# Finding the biaxial strain in the (0001) plane that gives GaGe2SbTe5 (P3m1) a chosen in-plane stress

At which biaxial strain in the (0001) plane does the in-plane stress of GaGe2SbTe5 (P3m1) come to -0.76 GPa, within 0.10 GPa? This is answered with rev-vdW-DF2 in Quantum ESPRESSO. The calculations cover only the settings -2, -1, +1 and +2 %.

At -2 %, the first run gives -1.49 GPa.

The result so far is too low. Since more stretching needs more tensile stress, the next setting is +1 %. It gives 0.68 GPa.

By a linear estimate from the last two runs, the target lies at about -1.0 %. The next run is at -1 %, the closest setting. It gives -0.71 GPa.

That is within the tolerance, so no further run is needed.